Searching crystals that contain gallium for a target Young's modulus

The task is to find which of 13 crystals that contain gallium has a Young's modulus of 159.01 GPa, within 8.00 GPa. The Young's modulus is computed with SevenNet-0 in SevenNet, one candidate at a time. Earlier calculations give the following values of formation energy for the candidates:

```json
[
  {"candidate": "AlGaO3 (R3)", "formation energy (eV/atom)": -2.39},
  {"candidate": "LuGaO3 (C2/m)", "formation energy (eV/atom)": -2.82},
  {"candidate": "MgGa2Se4 (I-4)", "formation energy (eV/atom)": -0.80},
  {"candidate": "AlGa2SbP2 (P3m1)", "formation energy (eV/atom)": -0.34},
  {"candidate": "YAlGaN3 (P2_1)", "formation energy (eV/atom)": -1.14},
  {"candidate": "YGa3N4 (Pm-3m)", "formation energy (eV/atom)": -0.36},
  {"candidate": "Ga5AsP4 (I-4m2)", "formation energy (eV/atom)": -0.41},
  {"candidate": "AlGa2As3 (Cm)", "formation energy (eV/atom)": -0.40},
  {"candidate": "MnGaNiRh (Pmmm)", "formation energy (eV/atom)": -0.36},
  {"candidate": "Al2GaSb2As (P3m1)", "formation energy (eV/atom)": -0.26},
  {"candidate": "Li3AlGa2S6 (C2/m)", "formation energy (eV/atom)": -0.99},
  {"candidate": "Na2GaBC2 (P-6m2)", "formation energy (eV/atom)": 0.50},
  {"candidate": "GaInSb2 (F-43m)", "formation energy (eV/atom)": -0.12}
]
```

Among crystals that contain gallium, a higher formation energy has mostly gone with a lower Young's modulus in earlier results, and this guides which candidate to try next.

The calculation for Na2GaBC2, our first candidate, returns 71.24 GPa.

To bring the value up toward the target, we try a lower formation energy. AlGa2As3, at -0.40 eV/atom, gives 74.57 GPa.

The result falls short, so we pick Li3AlGa2S6, with a lower formation energy of -0.99 eV/atom. Its result is 73.54 GPa.

The result for Li3AlGa2S6 moved away from the target, against the rule of thumb, so formation energy is not all that counts. The search continues. Since the value is too low, the next choice is AlGaO3, whose formation energy of -2.39 eV/atom is lower. It yields 243.88 GPa.

That is above the target, so the next candidate should have a higher formation energy: YAlGaN3, whose formation energy is -1.14 eV/atom. It gives 160.02 GPa.

That meets the requirement, and this crystal is the one the search was after. The search took five runs.